Search among crystals that contain oxygen for a target density

It is to be determined which of 9 crystals that contain oxygen reaches a density of 6.014 g/cm³, with a tolerance of 0.100 g/cm³. The calculations are run one candidate at a time in MACE, with MACE-MPA-0.

Known values of mean atomic mass for all candidates are given in the following table.

| candidate | mean atomic mass (u) |
|---|---|
| IrMoO5 (Amm2) | 52.60 |
| BaAu2O2 (I4_1/amd) | 112.65 |
| CsScMo2O8 (P-3m1) | 41.48 |
| Li2TiMoO6 (P4/mmm) | 25.37 |
| SiGeSn2O8 (C2/m) | 38.84 |
| Ca3ZnO4 (Pm-3m) | 31.20 |
| Zr3HfO8 (P-4m2) | 48.35 |
| MgNiO2 (R-3m) | 28.75 |
| SnO2 (C2/m) | 50.24 |

For crystals that contain oxygen, earlier results indicate that the density is mostly higher when the mean atomic mass is higher. This trend was applied when selecting candidates.

1. A first calculation for BaAu2O2 yields 9.682 g/cm³.
2. Too high a value is found, so the search moves to a lower mean atomic mass. For IrMoO5, with 52.60 u, 6.412 g/cm³ is obtained.
3. Fitting a straight line to the last two results gives a mean atomic mass of about 45.29 u. So Zr3HfO8 is next, at 48.35 u. Its result is 6.892 g/cm³.
4. For Zr3HfO8, the value moved away from the target, contrary to the rule of thumb. The mean atomic mass is therefore not the only factor, and the search goes on. Since the value is too high, a lower mean atomic mass is looked for. SiGeSn2O8 (38.84 u) is chosen and gives 6.059 g/cm³.

With this, the sought crystal is found, and no further candidates were calculated.